The search covers 9 crystals that contain gallium. Target: a minimum direct gap of 3.340 eV, tolerance 0.070 eV. Each candidate is calculated separately with PBEsol in VASP.

Candidate mean nearest-neighbour distances from earlier calculations are tabulated below.

```json
[
  {"candidate": "GaBN2 (R3m)", "mean nearest-neighbour distance (Å)": 1.65},
  {"candidate": "ZnGa4CdO8 (F-43m)", "mean nearest-neighbour distance (Å)": 2.00},
  {"candidate": "Al3GaInAs5 (Imm2)", "mean nearest-neighbour distance (Å)": 2.48},
  {"candidate": "AlGaCu2O4 (Pc)", "mean nearest-neighbour distance (Å)": 1.84},
  {"candidate": "KGaTeS (R3m)", "mean nearest-neighbour distance (Å)": 2.48},
  {"candidate": "AlGa2BAs4 (Pm)", "mean nearest-neighbour distance (Å)": 2.27},
  {"candidate": "AlGaS3 (Cm)", "mean nearest-neighbour distance (Å)": 2.29},
  {"candidate": "AlGa3Sb4 (Amm2)", "mean nearest-neighbour distance (Å)": 2.65},
  {"candidate": "Al3Ga3Sb2As3P (Cm)", "mean nearest-neighbour distance (Å)": 2.45}
]
```

Guide for crystals that contain gallium: a larger mean nearest-neighbour distance mostly means a smaller minimum direct gap, according to earlier results.

First run: AlGa3Sb4, giving 0.158 eV. Since the value falls short of the target, AlGaCu2O4 is chosen next for its smaller mean nearest-neighbour distance of 1.84 Å. Result: 0.339 eV. The last value is too low. Moving to a smaller mean nearest-neighbour distance, the next candidate is GaBN2, with 1.65 Å. It gives 3.311 eV. This is the crystal sought, and the search ends.